The task is to pick out, from 11 crystals that contain vanadium, a crystal whose formation energy is -0.747 eV/atom within 0.100 eV/atom. Candidates are run one after another with PBEsol in VASP. Earlier calculations already give the mean nearest-neighbour distance of every candidate. Listed below.

| candidate | mean nearest-neighbour distance (Å) |
|---|---|
| TaV4N5 (P-6m2) | 2.0721 |
| Ba3Sr3V2N6 (P-6) | 2.1740 |
| V2In3As3 (R32) | 2.6395 |
| VInCd2O6 (C2/m) | 1.9647 |
| V2CrAu (P4/mmm) | 2.5374 |
| VAgO3 (R-3) | 1.8653 |
| VNiCu (Imm2) | 2.4845 |
| Sr2VGaO6 (P4/mmm) | 2.0344 |
| TiNbV2S8 (Pm) | 2.2808 |
| Hf2VO6 (P-3m1) | 2.0885 |
| VCuTeO (P4/nmm) | 2.3077 |

For crystals that contain vanadium, a larger mean nearest-neighbour distance has mostly gone with a higher formation energy in earlier results. This guides the choice here. Started with VAgO3. Its formation energy comes out at -1.704 eV/atom. Since the last result is too low, tried Hf2VO6 (a larger mean nearest-neighbour distance, 2.0885 Å) and got -3.097 eV/atom. Against the rule of thumb, Hf2VO6 ends up further from the target. Evidently the mean nearest-neighbour distance alone does not decide it. Continuing the search. Going to a larger mean nearest-neighbour distance because the value is too low: V2CrAu, mean nearest-neighbour distance 2.5374 Å, result -0.014 eV/atom. From a linear estimate the target should lie at a mean nearest-neighbour distance of about 2.4307 Å. The nearest candidate still untried is VNiCu, at 2.4845 Å, which gives -0.094 eV/atom. Since the last result is too high, tried VCuTeO (a smaller mean nearest-neighbour distance, 2.3077 Å) and got -0.810 eV/atom. This is the crystal sought (target -0.747 eV/atom). Search stopped after five runs.